Goal: a volume per atom of 28.2 Å³ ± 0.3 Å³ for SiGe4Pb3 (P-43m), by varying the share of Pb replaced by Ta. Calculations: PET-OMat-S, UPET. The calculations can be run at 0, 33.3, 66.7 and 100 % and at no other setting.

At 100 %: 24.6 Å³. With the extreme setting the value is too low, which leaves settings on one side only. 33.3 % comes next and gives 28.2 Å³. The target of 28.2 Å³ is met within the tolerance, and the search stops here.